Searching among films that contain phosphorus for a chosen electron affinity

Which of 13 films that contain phosphorus has an electron affinity of 3.85 eV, within 0.09 eV? To answer this, the electron affinity of one candidate after another is calculated with PBE in GPAW 26.7.0.

Previous calculations supply the mean nearest-neighbour distance of all candidates, as shown in the table below.

```
candidate	crystal structure	film	mean nearest-neighbour distance (Å)
Li3PS4(100)	I-42m	5.6 Å	2.1581
LiP5(100)	Pna2_1	10.5 Å	2.2755
In2SbP(11-20)	P3m1	4.4 Å	2.5900
YPbPSe(110)	P4/mmm	8.9 Å	2.8496
In3SbAsP(010)	Cm	8.9 Å	2.6259
BaAl2P2(11-20)	P6_3/mmc	4.0 Å	2.4776
Na3PSe4(001)	P-42_1c	11.2 Å	2.5212
BaPSe3(010)	P2_1/c	8.1 Å	2.4341
Al2InAs2P(100)	Imm2	8.2 Å	2.4487
BP(110)	zinc blende	9.6 Å	1.9345
Al3AsP2(010)	Imm2	17.8 Å	2.3851
ZnSnAsP(11-20)	R3m	4.1 Å	2.4389
NaSrP(10-10)	P-62m	13.3 Å	2.9543
```

Earlier results for films that contain phosphorus show that those with a larger mean nearest-neighbour distance mostly have a smaller electron affinity. This trend guides the choice of the next candidate.

The first calculation, for NaSrP(10-10), yields an electron affinity of 2.11 eV.

The result lies below the target, so the next choice is Al3AsP2(010), with a smaller mean nearest-neighbour distance of 2.3851 Å. This gives 4.47 eV.

A straight line through the last two results puts the target at a mean nearest-neighbour distance of about 2.5346 Å. Of the crystals left, Na3PSe4(001) comes nearest (2.5212 Å), and it gives 3.94 eV.

The result falls within the tolerance, so this crystal is the one sought, found after three runs.